The task is to find the pressure at which MgTe (P4_2/mnm) has a lattice parameter a of 7.70 Å, to within 0.01 Å. Each run uses optB88-vdW in CP2K. Runs can only be done at 0, 0.5, 1 and 1.5 GPa. Nothing in between is available.

The first run, at 0 GPa, gives 7.88 Å. So far the result is too high. It is known that pressure usually shortens the lattice parameters. This points to 0.5 GPa as the next setting, and it gives 7.82 Å. A straight line through the last two runs reaches the target at about 1.50 GPa. The nearest available setting is 1.5 GPa, which gives 7.70 Å. The target of 7.70 Å is met within the tolerance, and the search finishes after three runs.